The aim is to find, among 12 crystals of four elements, one with a band gap of 4.1 eV, within a tolerance of 0.1 eV. The calculations use G0W0@PBE in VASP and are done one candidate at a time. Before these calculations, all structures had been relaxed with PBE.

The following table lists the known mean atomic mass of each candidate.

| candidate | mean atomic mass (u) |
|---|---|
| Al2GaInN4 (I-4) | 36.82 |
| AlGa2InO6 (R3) | 37.72 |
| KNaGeF6 (F-43m) | 27.63 |
| Sr2ZrTiO6 (P4mm) | 41.03 |
| LaTiBiO6 (P312) | 54.64 |
| BaNbSbO6 (P312) | 49.78 |
| AlGaSbP (P3m1) | 62.36 |
| AlGaAg2O4 (P-3m1) | 47.06 |
| BaPbAsI (Pmm2) | 136.59 |
| MgZnHgTe3 (P3m1) | 112.18 |
| Li2BiAsO6 (R3) | 39.38 |
| ZrHfGe2O6 (P4/mmm) | 51.10 |

We rely on a trend seen in earlier results for crystals of four elements. Those with a higher mean atomic mass mostly have a smaller band gap.

The first candidate is Li2BiAsO6, whose band gap comes out at 3.0 eV. Since the value falls short of the target, KNaGeF6 was taken next because of its lower mean atomic mass of 27.63 u. The result is 10.4 eV. A straight line through the two latest results meets the target at a mean atomic mass of about 37.63 u, so the next candidate is AlGa2InO6, at 37.72 u. It yields 4.0 eV. This crystal is the one the search was for. It took three runs to find it.